Among 11 crystals of space group Pm-3m that contain chlorine, one with a volume per atom of 32.580 Å³ is wanted. Results within 0.800 Å³ count as a match. The volume per atom comes from r2SCAN calculations in the unnamed code, done for one candidate after another. For all candidates, the mean atomic mass is already available. The following table lists it.

| candidate | mean atomic mass (u) |
|---|---|
| Li4ClF3 | 15 |
| Ag4BrCl3 | 77 |
| Li4BrCl3 | 27 |
| K4I3Cl | 72 |
| K4ICl3 | 49 |
| Na3ClO | 24 |
| Li4Cl3F | 19 |
| K4BrCl3 | 43 |
| Li4Br3Cl | 38 |
| K4Br3Cl | 54 |
| Ag4Br3Cl | 88 |

Earlier results for crystals of space group Pm-3m that contain chlorine show a trend. Those with a higher mean atomic mass mostly have a larger volume per atom. We use this to guide the choice. The first crystal to be calculated is Li4Cl3F. It gives 14.891 Å³. The last result is below the target. So I looked for a higher mean atomic mass. K4Br3Cl has a mean atomic mass of 54 u and gives 34.939 Å³. The last two results define a straight line. On this line, the target lies at a mean atomic mass of about 50 u. The next candidate is K4ICl3, with 49 u. It gives 35.197 Å³. For K4ICl3, the value went further from the target. This does not fit the rule of thumb. The mean atomic mass alone does not decide the result. I continued the search. Since the value is too high, the search moves to a lower mean atomic mass. The next candidate is K4BrCl3, with 43 u. It gives 32.483 Å³. The result lies within the tolerance. This crystal is the answer, found after four runs.